### Adjusting biaxial strain in the (0001) plane to reach a target volume per atom in NbMo2 (CdI2 type)

Target for this search: a volume per atom of 16.529 Å³ for NbMo2 (CdI2 type), within 0.030 Å³, set by choosing the biaxial strain in the (0001) plane. The runs are done with PBEsol in CP2K. For now, the runs are limited to the settings 0, +1.2, +2.4 and +3.6 %.

The first run, at 0 %, gives 16.158 Å³.
At present the value is too low. Physics tells us that stretching a crystal usually gives it more volume, so +1.2 % comes next. Its result is 16.341 Å³.
The linear estimate through the last two points is about +2.4 %. At +2.4 %, the nearest setting available, the result is 16.515 Å³.
That is close enough to 16.529 Å³, and the search stops after three runs.